We look among 10 crystals of space group C2/m for a bulk modulus of 237.1 GPa, within 8.0 GPa. The bulk modulus is computed for a single candidate at a time, using MACE-MPA-0 in MACE 0.3.16. Earlier calculations supply one number per candidate: its volume per atom. The table gives these numbers.

```
candidate   volume per atom (Å³)
ZrSi3Ge2N8                  10.0
CoRuSi4                     13.9
Hf2Ti2VN5                   10.4
Si3GeO8                      8.5
NbReGe4                     15.6
CaZnO2                      12.2
Ti3VO8                      10.6
Sn4Te2SeS                   29.5
Li2YScS4                    19.3
LaMg2NbO6                   13.9
```

A rule of thumb guides the next pick. In earlier results for crystals of space group C2/m, those with a larger volume per atom mostly have a lower bulk modulus.

The first candidate is Si3GeO8. Its bulk modulus comes out at 261.1 GPa. The result is above the target. We turn to a crystal with a larger volume per atom: Hf2Ti2VN5, at 10.4 Å³. Its result is 238.2 GPa. This crystal is the one that was sought, and the search stops.